## Setting the volume per atom of Hf2Ti2AlN3 (P-3m1) through the biaxial strain in the (0001) plane

This section finds the biaxial strain in the (0001) plane that gives Hf2Ti2AlN3 (P-3m1) a volume per atom of 12.72 Å³. The tolerance is 0.02 Å³. PET-MAD-S 1.6 calculations in UPET 0.3.1 are used. The available settings are -0.75, 0, +0.75 and +1.5 %. No other settings can be run.

The first run, at −0.75 %, gives 12.36 Å³. The last result is too low, and stretching a crystal usually gives it more volume. The next setting is +0.75 %. It yields 12.60 Å³. From a straight line through the last two points, the target lies at about +1.50 %. The run at +1.5 % gives 12.71 Å³. The target is met within the tolerance, and the search is complete.

The following table gives every run in sequence.

| strain (%) | volume per atom (Å³) |
|---|---|
| −0.75 | 12.36 |
| 0.75 | 12.60 |
| 1.5 | 12.71 |